Which biaxial strain in the (0001) plane brings MgCd2O3 (P-3m1) to the target maximum zone-centre phonon frequency without LO shift?

At which biaxial strain in the (0001) plane does the maximum zone-centre phonon frequency without LO shift of MgCd2O3 (P-3m1) come to 489.2 cm⁻¹, within 2.0 cm⁻¹? We answer this with PBE calculations in VASP. The settings we can compute are limited to -2, -1, 0, +1 and +2 %.

Our first run is at 0 % and gives 479.6 cm⁻¹. That is too low, and one run does not tell us which way to go, so we try a second run at -1 %. It gives 488.4 cm⁻¹. That is within the tolerance, so the search stops here.